Candidates are taken from 9 crystals that contain indium and calculated one by one with VASP 6.6.1 at the PBE+D3(BJ) level, until one has an effective electron mass within 0.02 mₑ of 0.62 mₑ.

The band gap of each candidate is known from earlier calculations:

| candidate | structure | band gap (eV) |
|---|---|---|
| In4SeS3 | P1 | 0.77 |
| Ga3InSe2S2 | Pm | 0.98 |
| AlGa2In9Se12 | P31m | 0.46 |
| GaInSe3 | R3m | 0.32 |
| Y3InSe3S3 | R3m | 1.38 |
| Ga6In2Se5S3 | P3m1 | 0.77 |
| InB5N6 | P-62m | 3.10 |
| Ga7InSe4S4 | Cm | 1.07 |
| In4SeS3 | R3m | 0.57 |

In earlier results for crystals that contain indium, band gap and effective electron mass mostly rise together: a larger band gap means a larger effective electron mass. This informs which candidate is tried.

1. In4SeS3 (P1) is calculated first. Result: 0.26 mₑ.
2. Below target. A candidate with a larger band gap is taken: Y3InSe3S3, band gap = 1.38 eV, giving 0.61 mₑ.

This crystal is the one that was looked for.